## Finding a target minimum direct gap among crystals that contain potassium

This section looks for a minimum direct gap of 4.0 eV, within 0.2 eV, among 9 crystals that contain potassium. We compute the minimum direct gap of each candidate separately, with rSCAN in VASP. All structures were first relaxed with r2SCAN. The calculations here used those structures. The table below gives the known mean atomic mass of each candidate.

| candidate | mean atomic mass (u) |
|---|---|
| KBe2BO3F2 (R32) | 17 |
| K2CO3 (C2/c) | 23 |
| K2SnCl6 (P4/mnc) | 46 |
| KInBr2 (P-3m1) | 78 |
| KHgSe (C2/m) | 106 |
| KSb2 (C2/m) | 94 |
| K4HfCS6 (Imm2) | 45 |
| KCl (rock salt) | 37 |
| KLaMgH6 (P3m1) | 23 |

Earlier results for crystals that contain potassium show that those with a higher mean atomic mass mostly have a smaller minimum direct gap. This guides the choice of candidate.

KSb2 is calculated first. It gives 0.9 eV.

This lies below the target. We therefore try K4HfCS6, whose mean atomic mass is lower, at 45 u. Its result is 2.4 eV.

This is too low. So a crystal with a lower mean atomic mass is next: KBe2BO3F2, with a mean atomic mass of 17 u. It gives 7.0 eV.

By a straight line through the last two results, the target needs a mean atomic mass of about 35 u. We pick KCl, whose mean atomic mass of 37 u is closest. It gives 5.8 eV.

No crystal was found. The window for the mean atomic mass was 37 u to 45 u. This window follows from the data and from the rule behind the search. None of the untried candidates falls inside it. The closest result was 2.4 eV, for K4HfCS6.